Which of the crystals that contain nitrogen comes closest to the wanted Young's modulus

Among 10 crystals that contain nitrogen, one is sought whose Young's modulus equals 321.42 GPa to within 6.00 GPa. Candidates are calculated one by one with PET-MAD-S 1.6 in UPET. Earlier calculations give the formation energy for every candidate. The values are as follows.

```
candidate          formation energy (eV/atom)
ZrHfGeN (R3m)                         −1.2613
Sc5GaN6 (C2/m)                        −1.8694
Zr3HfN4 (P4/mmm)                      −1.9640
Nb6CN2 (P312)                         −0.9148
Al2Ga3InN6 (P3m1)                     −0.8520
Hf2MoN3 (P-3m1)                       −1.3980
Sc5InN6 (Cmmm)                        −1.8361
ZrHf5C2N4 (C2/m)                      −1.7093
AlGaAsN (Pmm2)                        −0.4731
Ti4TaC2N3 (R3m)                       −1.5181
```

Among crystals that contain nitrogen, a higher formation energy has mostly gone with a lower Young's modulus in earlier results. The choice of candidates follows this.

The calculation for AlGaAsN, the first candidate, yields 150.13 GPa. To raise the value, a candidate with a lower formation energy is taken: Ti4TaC2N3, at −1.5181 eV/atom. The result is 396.72 GPa. The last two results, taken on a straight line, point to a formation energy near −1.1990 eV/atom. The next candidate is therefore ZrHfGeN, at −1.2613 eV/atom, which gives 220.13 GPa. A straight line through the two most recent points reaches the target at a formation energy of roughly −1.4086 eV/atom. The nearest candidate left is Hf2MoN3, at −1.3980 eV/atom, and its result is 255.74 GPa. The search yields no result. By the rule of the search and the values obtained so far, the required formation energy is between −1.5181 eV/atom and −1.3980 eV/atom. The candidates not yet tried all fall outside this range. The closest value, 255.74 GPa, belongs to Hf2MoN3.